The question is which of 9 crystals of space group R3m that contain nitrogen has an elastic constant C11 of 463 GPa, within 10 GPa. The elastic constant C11 is calculated with MACE-MPA-0 in MACE 0.3.16, one candidate at a time. For each candidate, the formation energy is known from earlier work. The table lists them.

```
candidate     formation energy (eV/atom)
ScAlGa2N4                          -0.78
Zr2Hf3CN4                          -1.65
HfTi2V2N5                          -1.46
HfTi2Nb2N5                         -1.46
Al4Ga4AsP3N4                       -0.42
Al3GaInN5                          -0.91
HfAlCN                             -0.87
In5AsP3N                           -0.08
HfTi2Ta2N5                         -1.46
```

Among crystals of space group R3m that contain nitrogen, a higher formation energy has mostly gone together with a lower elastic constant C11 in earlier results, and we can use that to pick candidates.

For HfTi2V2N5, the first one tried, the elastic constant C11 is 379 GPa.

The result is below the target, so I moved to a crystal with a lower formation energy, namely Zr2Hf3CN4 (-1.65 eV/atom). That gives 459 GPa.

So this crystal is the one, found after two runs.